## Looking through crystals of three elements for a target formation energy

Using r2SCAN+rVV10 in the unnamed code, we search 10 crystals of three elements for one with a formation energy of -1.843 eV/atom, allowing a deviation of 0.060 eV/atom. Candidates are calculated one at a time. We already have the mean atomic mass for all candidates, as listed below.

\begin{tabular}{lrr}
\hline
candidate & structure & mean atomic mass (u) \\
\hline
BaGeO3 & R32 & 52 \\
LiOsO3 & R-3c & 49 \\
NaCuSe & P4/nmm & 55 \\
Al3Ni2Rh & P-3m1 & 50 \\
Sn4Se7S & P3m1 & 88 \\
WMoN2 & P3m1 & 77 \\
Ti4SiGe3 & Cm & 55 \\
PtSnS4 & C2/m & 74 \\
SnPbF4 & P4/nmm & 67 \\
Sc4GaN5 & Immm & 32 \\
\hline
\end{tabular}

Among crystals of three elements, earlier results suggest that the formation energy is mostly higher when the mean atomic mass is higher. The search makes use of this trend.

1. We begin with Al3Ni2Rh. Its formation energy comes out as -0.788 eV/atom.
2. Since the result is above the target, we look for a lower mean atomic mass. Sc4GaN5, at 32 u, gives -1.835 eV/atom.

This crystal is the one we were looking for, so the search ends after two runs.